Finding a match in volume per atom among crystals that contain silver

Here's a search through 16 crystals that contain silver for a volume per atom of 11.5 Å³ (tolerance 0.8 Å³). Each volume per atom is a SevenNet-l3i5 calculation in SevenNet 0.13.0, done one candidate at a time.

These are the candidates, along with their mean atomic mass, which is already known:

| candidate | structure | mean atomic mass (u) |
|---|---|---|
| Ag2Pd7 | P-31m | 106.74 |
| Cs2AgPBr6 | P4/mmm | 88.41 |
| Zn2AgAu | Heusler | 108.90 |
| InAgS2 | Aem2 | 71.70 |
| Ag3AuSn4 | Cmce | 124.43 |
| CuAgO2 | C2/m | 50.85 |
| LiGaAg2 | Heusler | 73.10 |
| LiTaNbAgO6 | R3 | 48.47 |
| Cu2AgGe | Pm | 76.90 |
| CuAg2PtSn2 | Immm | 118.63 |
| LaTa2AgO7 | I-4m2 | 65.52 |
| LiAg3Pd2H4 | Amm2 | 54.74 |
| TiAl2Ag | P3m1 | 52.43 |
| AgSbTeSe | I-4m2 | 109.05 |
| AlCo2Ag2As | P3m1 | 72.58 |
| MgAg2GeTe4 | I-42m | 102.88 |

What helps here is that, in earlier results for crystals that contain silver, a higher mean atomic mass has mostly come with a larger volume per atom. So the mean atomic mass can guide which one to check.

AlCo2Ag2As comes first, at 15.6 Å³. Since the result is above the target, I picked a crystal with a lower mean atomic mass, LiAg3Pd2H4 with 54.74 u, and got 11.3 Å³. This crystal fits 11.5 Å³, which means the search is over after two runs.